## Finding the biaxial strain in the (100) plane that gives W3MoSe5S3 (Cm) its wanted density

Calculations with PBE+D3(BJ) in VASP tell us at which biaxial strain in the (100) plane the density of W3MoSe5S3 (Cm) equals 8.54 g/cm³ within 0.02 g/cm³. The available runs use -1.6, -0.8, 0, +0.8 and +1.6 %, and nothing lies in between.

The first run, at +0.8 %, gives 8.22 g/cm³. The current result is too low. Since stretching a crystal usually lowers its density, the next run moves to -0.8 %, which gives 8.44 g/cm³. A linear estimate from the last two runs puts the target near -1.53 %. We run the nearest available setting, -1.6 %, and obtain 8.55 g/cm³. The result falls within the tolerance, which completes the search.